# Choice of the biaxial strain in the (0001) plane for a wanted volume per atom in Si (P6_3/mmc)

The volume per atom of Si (P6_3/mmc) is to be brought to 20.478 Å³, within 0.060 Å³. The required biaxial strain in the (0001) plane is found by runs with EDIP, done in LAMMPS. Only the settings 0, +1.5, +3 and +4.5 % are available for runs.

First, 0 % is tried. It gives 20.018 Å³.

The present value is too low. The side to search is set by a known relation: stretching a crystal usually gives it more volume. Accordingly +1.5 % is used. It yields 20.452 Å³.

The target of 20.478 Å³ is therefore reached within the tolerance. The search stops here.